The biaxial strain in the (001) plane at which GeSnO4 (P2_1/c) attains a prescribed strain normal to the plane

Calculations with PBEsol, carried out in the unnamed plane-wave code, are used to find the biaxial strain in the (001) plane at which GeSnO4 (P2_1/c) has a strain normal to the plane of -0.6 %, to within 0.1 %. At settings other than -1.6, -0.8, +0.8 and +1.6 %, no runs could be done.

The first run, at +1.6 %, gives -1.2 %.

The current result is too low, and a crystal that is stretched in a plane usually gets thinner across it. This fixes the side on which the next setting is chosen. At +0.8 % the calculation gives -0.6 %. With this value the tolerance is met, and the search is complete.